### The strain along [110] under uniaxial stress required for a chosen minimum direct gap in SiC (zinc blende)

In this exercise, the strain along [110] under uniaxial stress is varied until the minimum direct gap of SiC (zinc blende) equals 4.33 eV within 0.02 eV. The values are calculated with PBE using FLEUR MaX-R8.1. It should be mentioned that the crystal structures had been relaxed with r2SCAN before these values were calculated. Runs may be carried out at 0, +1.2, +2.4 and +3.6 %, and at no other settings.

Starting at 0 %, we obtain 4.55 eV. The first run was made at the extreme setting, and the value obtained is too high. Only settings on one side remain, so +2.4 % is taken next. It gives 4.34 eV. The result is within the tolerance, so the target of 4.33 eV is met and no further runs are needed.